**The pressure required for a given band gap of NaAgB2Se4 (I422)**

The band gap of NaAgB2Se4 (I422) depends on the pressure. The setting at which it reaches 0.75 eV, within 0.01 eV, is located here by calculations with WC in GPAW 26.7.0. The crystal structures had previously been relaxed with PBEsol, and these calculations were made on the relaxed structures. It should be understood that results can be obtained solely at 0, 2, 4 and 8 GPa.

The first run, at 0 GPa, gives 0.60 eV. The first run used a setting at one end of the available range, and its result was too low. Only settings on one side therefore remain, and the next run uses 4 GPa, which gives 0.70 eV. The previous step was in the correct direction but insufficient. Continuing to 8 GPa gives 0.74 eV. It agrees with the target of 0.75 eV within the tolerance, which concludes the search.